Which biaxial strain in the (001) plane brings the volume per atom of CsPbI3 (P4/mbm) to a set value?

At which biaxial strain in the (001) plane does the volume per atom of CsPbI3 (P4/mbm) reach 50.0 Å³, within 0.2 Å³? You answer this with PBE calculations in VASP 6.6.1. For this task, you pick your runs from -2, -1, 0, +1 and +2 % and from nothing else.

The first run, at +2 %, gives 52.4 Å³. The current value is too high. From physics we know that stretching a crystal usually gives it more volume, so +1 % is the sensible next choice. It yields 51.6 Å³.

From a linear estimate, the target lies at about -1.0 %. You run the nearest setting, -1 %, which gives 50.1 Å³. The value is within the tolerance, and the search ends after three runs.